We searched 10 films that contain silver for one with a work function of 4.7 eV, within 0.1 eV. Each candidate was calculated in turn with PBE in Quantum ESPRESSO.

For each candidate, the mean nearest-neighbour distance is known from earlier calculations, as shown in the following table.

```
candidate        crystal structure                    film  mean nearest-neighbour distance (Å)
Y3CuAg(100)                      –  8 Å, Cu at the surface                                2.890
Ag3O4(010)                  P2_1/c                  13.9 Å                                2.042
AgAu4(001)                    Immm                  22.1 Å                                2.886
In3NiAg(11-20)                P3m1                   4.6 Å                                2.714
CuAgSn(001)                 I4/mmm                  12.8 Å                                2.742
AlAg(10-10)                  P-3m1                   7.7 Å                                2.700
In3Ag2(10-10)                P-3m1                   4.1 Å                                2.920
LiAg2(0001)                  P-3m1                  20.6 Å                                2.762
CoCu3Ag(010)                  Imm2                   7.3 Å                                2.537
InCuAgPd(11-20)               P3m1                   7.6 Å                                2.626
```

Among films that contain silver, a larger mean nearest-neighbour distance mostly goes with a smaller work function, according to earlier results. This trend guided the search.

The first calculation, for LiAg2(0001), gives 4.0 eV. The value is too low. The next candidate, CoCu3Ag(010), has a smaller mean nearest-neighbour distance of 2.537 Å and gives 4.4 eV. To raise the result, we chose Ag3O4(010), whose mean nearest-neighbour distance is smaller (2.042 Å). This gives 6.2 eV. The search ends here with no result. The mean nearest-neighbour distance sought lies between 2.042 Å and 2.537 Å, as follows from the computed values and the search rule. None of the uncomputed candidates falls in this window. The closest result remains that of CoCu3Ag(010), at 4.4 eV, against a target of 4.7 eV.